The question here is at which share of Au replaced by Ag the volume per atom of MgAu (CsCl type) reaches 16.758 Å³, within 0.010 Å³. We'll answer it with LDA calculations in the unnamed plane-wave code. Keep in mind that the choices are 0, 25, 50, 75 and 100 %. We can't do a run at any other setting.

Our first run is at 0 %, and it comes out at 16.674 Å³.

Too low on the first try, and that was at the end of the range, so there is nothing further in that direction. We go to 50 %, which comes out at 16.754 Å³.

That's within the tolerance of the target, so we can stop here.